Biaxial strain in the (0001) plane and the density of Si3Ge2 (R3m): locating a target value

Find the biaxial strain in the (0001) plane for which the density of Si3Ge2 (R3m) equals 3.453 g/cm³, within 0.009 g/cm³. The calculations use PBEsol and run in VASP. The allowed settings are 0, +1, +2 and +3 %. We cannot run a calculation at any other setting.

At 0 %, the first calculation gives 3.623 g/cm³. The value so far is too high. We know that stretching a crystal usually lowers its density. So the next setting is +1 %, on the side this points to. It gives 3.565 g/cm³. The last two runs define a straight line. On it, the target lies at roughly +2.9 %. The closest setting we can use is +3 %, which gives 3.453 g/cm³. The target of 3.453 g/cm³ is reached within the tolerance. The search ends after three runs.